Using VASP with PBEsol, I searched for the strain along [010] under uniaxial stress at which the volume per atom of FeTeSe (Pmn2_1) comes to 18.26 Å³, within 0.01 Å³. Calculations were possible at -1.5, -0.75, 0, +0.75 and +1.5 %, and at no other settings.

Starting at 0 % gives 18.12 Å³.

Stretching a crystal usually gives it more volume. Given that the value is too low, +1.5 % is the sensible next setting, and it gives 18.26 Å³.

This one is inside the tolerance, and the search ends with two runs.